This memo reports a search for the thickness of a film with (10-10) faces at which AlAgO2 (P6_3/mmc) has a mean nearest-neighbour distance of 1.8973 Å, to within 0.0020 Å. All runs use r2SCAN in the unnamed code. Only the following settings can be checked: 5, 7.5, 10 and 12.5 Å.

A first calculation at 7.5 Å returns 1.9292 Å.

That is too high, and one run does not show which way to go. A second run at 5 Å gives 1.8983 Å. The result meets the target (1.8973 Å) within tolerance. Search complete.